The study seeks the pressure at which AlAgO2 (R3m) has a density of 6.31 g/cm³, within 0.01 g/cm³. We run PET-OMat-S in UPET to find it. Runs are available at 0, 1.5, 3 and 4.5 GPa and at no other setting.

The search begins at 0 GPa, which gives 6.24 g/cm³. With the value too low, the study turns to the side that the physics favours, because pressure raises the density. It runs 1.5 GPa and obtains 6.31 g/cm³. With this the search reaches 6.31 g/cm³ within the tolerance and stops.